This section asks one question. What biaxial strain in the (11-20) plane gives AlAgO2 (P6_3/mmc) a density of 6.52 g/cm³, within 0.01 g/cm³? Runs with r2SCAN+D3(BJ) in the unnamed plane-wave code settle it. Only the settings -1.5, -0.75, 0, +0.75 and +1.5 % are available for runs.

A first run at 0 % gives 6.37 g/cm³.

The current result is too low. Because stretching a crystal usually lowers its density, the search turned to -0.75 %, which gave 6.44 g/cm³.

Drawing a straight line through the last two results gives about -1.61 %. The run at -1.5 %, the nearest setting, yields 6.51 g/cm³.

This is close enough to the target of 6.52 g/cm³. The search stops here.

The table below lists all runs in the order they were made.

| strain (%) | density (g/cm³) |
|---|---|
| 0 | 6.37 |
| -0.75 | 6.44 |
| -1.5 | 6.51 |